We seek a crystal among 8 crystals of space group R3 that contain nitrogen with a band gap of 2.84 eV, within 0.07 eV. The band gap is computed for one candidate at a time. The calculations use PBE in ABINIT. The formation energies below are taken from earlier calculations, one per candidate.

```
candidate  formation energy (eV/atom)
Al5GaN6                       -1.2462
Zr3Sn3N8                      -0.4914
Zr3Ge3N8                      -0.5979
Si3Ge3N8                      -0.4659
ScAl5N6                       -1.4143
Al5BN6                        -1.2397
Hf3Si3N8                      -1.1315
Zr3Si3N8                      -1.0927
```

We limit the rule to crystals of space group R3 that contain nitrogen. For these, earlier results show that a higher formation energy mostly means a smaller band gap. The next candidate is chosen accordingly.

1. First candidate: Al5GaN6, with a band gap of 3.60 eV.
2. The value is too high. We choose Zr3Si3N8, whose formation energy is higher, at -1.0927 eV/atom. It returns 2.45 eV.
3. A linear estimate asks for a formation energy of about -1.1448 eV/atom. Of the remaining crystals, Hf3Si3N8 is nearest, with -1.1315 eV/atom. This gives 2.79 eV.

This matches the target of 2.84 eV. The crystal sought is found after three runs.